The question is which pressure brings the lattice parameter a of MgCd2S3 (P6_3mc) to 4.079 Å, within 0.006 Å. Calculations with SevenNet-l3i5 in SevenNet 0.13.0 answer it. Runs are possible only at 0, 1.5, 3, 4.5 and 6 GPa.

Starting at 0 GPa yields 4.152 Å. The value so far is too high. It is known that pressure usually shortens the lattice parameters. This points to 1.5 GPa. The run there gave 4.115 Å. Fitting a straight line to the last two points puts the target at about 3.0 GPa. The run at 3 GPa, the nearest option, gives 4.082 Å. The result lies within the tolerance. No further runs are needed.